**Finding the pressure that gives Zr3Nb2C5 (I4/mmm) a target lattice parameter a**

At which pressure does the lattice parameter a of Zr3Nb2C5 (I4/mmm) reach 3.1944 Å, within 0.0040 Å? Answered by PBE calculations in VASP. Runs are possible only at 0, 5, 10 and 20 GPa.

Run 1, at 0 GPa, gives 3.2680 Å. The value is too high. Since pressure usually shortens the lattice parameters, the next setting is 5 GPa, which gives 3.2469 Å. A straight line through the last two runs reaches the target near 17.4 GPa. The nearest available setting is 20 GPa, which gives 3.1926 Å. The target of 3.1944 Å is met within tolerance, so the search stops here.

Each run made so far appears below, in the order it was made.

```
pressure (GPa)   a (Å)
0               3.2680
5               3.2469
20              3.1926
```